Which pressure brings the volume per atom of Pb3SeO6 (Cmcm) to 18.032 Å³, within 0.100 Å³? rVV10 calculations in the unnamed plane-wave code are made at several settings to find out. Runs are available only at 0, 1.5, 3 and 6 GPa.

At 1.5 GPa, the first result is 18.709 Å³. So far the value was too high. The next setting, 3 GPa, lies on the side indicated by the fact that pressure lowers the volume per atom. Its result was 18.038 Å³. The value is close enough to the target, so no further run is needed. The search took two runs.